Which of 12 crystals that contain vanadium has a formation energy of -2.565 eV/atom, to within 0.080 eV/atom? I answer it with PBEsol in GPAW, one candidate after another. For each candidate, the mean atomic mass is already known. The table gives it.

```
candidate	mean atomic mass (u)
Ti2TaVSi4 (Pmm2)	55
Ta2Nb2VN5 (P-6m2)	67
VBS4 (I-4)	32
VAlO3 (Pnma)	25
VP2 (C2/m)	38
VRuN (P4/nmm)	55
Ti3VN4 (Pm-3m)	31
BaCaVO4 (I4mm)	42
Hf2VRh (P4/mmm)	128
Li2VCuS4 (P-42m)	32
V3Sn (Pm-3n)	68
NbVO4 (I-4m2)	35
```

Earlier results for crystals that contain vanadium show that those with a higher mean atomic mass mostly have a higher formation energy, and I use that to guide the choice. I start with Ti2TaVSi4, which gives -0.458 eV/atom. Too high, so I move to a lower mean atomic mass. VAlO3 has 25 u and comes out at -2.521 eV/atom. That is within the tolerance, so this is the crystal the search was for.